This part records a search among 11 crystals of space group R-3m for a density of 4.34 g/cm³, within 0.20 g/cm³. Each candidate was calculated on its own with AM05 in SIESTA 5.4.2. Here are the candidates with their mean atomic mass, which I had before the search.

| candidate | mean atomic mass (u) |
|---|---|
| Ge2SeS | 64.1 |
| Cd2PCl | 72.8 |
| K6SeC | 40.7 |
| InCuO2 | 52.6 |
| ScAlN2 | 25.0 |
| Ni3Pb2S2 | 93.5 |
| MgAg | 66.1 |
| Mg3ZnSi2O8 | 23.0 |
| GaCuO2 | 41.3 |
| AlCuO2 | 30.6 |
| PbC | 109.6 |

The choice of candidates follows earlier results for crystals of space group R-3m: there, those whose mean atomic mass is higher mostly have a density that is higher as well. The first candidate was PbC. Its density came out as 8.49 g/cm³. Since the result was too high, the next candidate needed a lower mean atomic mass. I chose InCuO2, with 52.6 u, and got 6.27 g/cm³. To bring the value down, I turned to a crystal with a lower mean atomic mass. That was ScAlN2, at 25.0 u, which gave 4.24 g/cm³. The value is close enough to 4.34 g/cm³, so this crystal is the one I wanted, found after three runs.